## Search of crystals of space group P4/mmm for a wanted Fermi velocity

The question was which of 9 crystals of space group P4/mmm has a Fermi velocity of 5.7 ×10⁵ m/s, within 0.3 ×10⁵ m/s. The Fermi velocity was calculated with LDA in GPAW 26.7.0, for one candidate at a time. All structures used here had first been relaxed with PBE. The mean atomic mass is already known for every candidate and is listed below:

```
candidate	mean atomic mass (u)
AlCo2Mo	60
TiCu	56
Zn2CuAg	76
MgHgS2	72
GaTlBi2	173
Zn2NiPd	74
Al2CuAg	56
NiCu	61
AlGaCo2	54
```

For crystals of space group P4/mmm, a higher mean atomic mass has been found in earlier results to go mostly with a higher Fermi velocity. The choice was guided by this.

A value of 3.7 ×10⁵ m/s was obtained for AlCo2Mo, the first candidate.

Too low a result was obtained, and the next candidate, Zn2CuAg, was picked for its higher mean atomic mass of 76 u. Its result is 12.0 ×10⁵ m/s.

From a straight line through the last two results, a mean atomic mass of about 64 u would be needed. NiCu, with 61 u, is the closest of those left and gave 2.8 ×10⁵ m/s.

A linear estimate from the last two results places the target at a mean atomic mass of about 66 u. The nearest remaining candidate is MgHgS2, at 72 u, which gave 5.6 ×10⁵ m/s.

This agrees with the target of 5.7 ×10⁵ m/s within the tolerance, and the search was concluded with this crystal. In total, four runs were made.